Among 15 crystals that contain aluminium, one with a minimum direct gap within 0.200 eV of 3.507 eV is sought. Calculations with PBE0@PBE in GPAW 26.7.0 are run for one candidate at a time. The geometries come from an earlier relaxation with r2SCAN. The following table lists the known mean atomic mass of each candidate.

```
candidate  structure  mean atomic mass (u)
ZrAl2O5         Cmcm                 28.15
Al2CdS4          I-4                 42.09
MgAl2C2        P-3m1                 20.46
InAlN2        Pna2_1                 42.45
GaAl3As4          Cc                 56.29
Al3InP4           Pm                 39.96
Al3InAs4          Pm                 61.93
AlSbAs2       Pmn2_1                 74.65
Al4GaP5         Imm2                 33.25
AlIn3N4           Pm                 53.43
Al2InBP4        P3m1                 37.94
Al4As3P           Cm                 45.46
LuYAl2O6       P-3m1                 41.38
SrAl2B2O7        R32                 22.93
CaAl2C2        P-3m1                 23.61
```

Among crystals that contain aluminium, a higher mean atomic mass has mostly gone with a smaller minimum direct gap in earlier results, and the search uses this as a guide.

For Al2CdS4, the first candidate, the result is 4.631 eV. With the result too high, AlIn3N4 follows, having a higher mean atomic mass of 53.43 u. It gives 1.976 eV. The last two results, joined by a straight line, point to a mean atomic mass near 46.89 u. Next is Al4As3P, whose mean atomic mass of 45.46 u is the closest remaining. The result is 3.142 eV. A linear estimate from the last two results gives a mean atomic mass of about 42.97 u. With 42.45 u, InAlN2 is the closest of the remaining crystals, and it yields 3.376 eV. With this result, the search has found its crystal.